# Dependence of the density of TaAlO4 (C2/m) on the biaxial strain in the (001) plane

At what biaxial strain in the (001) plane does the density of TaAlO4 (C2/m) come to 6.560 g/cm³, within 0.010 g/cm³? To find out, calculations were run with PET-MAD-S 1.6+D3(BJ) in UPET 0.3.1. Calculations are available only at the settings -1.5, -0.75, 0, +0.75 and +1.5 %.

The search begins at 0 %, where the result is 6.448 g/cm³. It is established that stretching a crystal usually lowers its density. Since the value so far is too low, the search moved to −0.75 %, where the calculation gave 6.519 g/cm³. A straight line through the last two runs reaches the target at about −1.18 %. The nearest available setting is −1.5 %, which gives 6.588 g/cm³. No available setting meets the tolerance. The settings −1.5 % and −0.75 % are neighbours, and the target of 6.560 g/cm³ lies between their results, but neither result is close enough. The closer of the two is −1.5 %, with 6.588 g/cm³. A straight line between the two results reaches the target at about −1.20 %.